Determination of the biaxial strain in the (001) plane at which V6PtSi (Pm-3) attains a specified volume per atom

For V6PtSi (Pm-3), the biaxial strain in the (001) plane is to be found at which the volume per atom equals 13.35 Å³ within 0.02 Å³. Runs are made with PBE in VASP. Calculations are available only at the settings -2.25, -1.5, -0.75 and 0 %.

Starting at 0 %, the calculation yields 13.48 Å³. A value that is too high has been obtained up to this point. Given that stretching a crystal usually gives it more volume, the next run is made at −0.75 %. The result is 13.36 Å³. Agreement with the target within the tolerance is reached, and the search is closed, two runs having been made.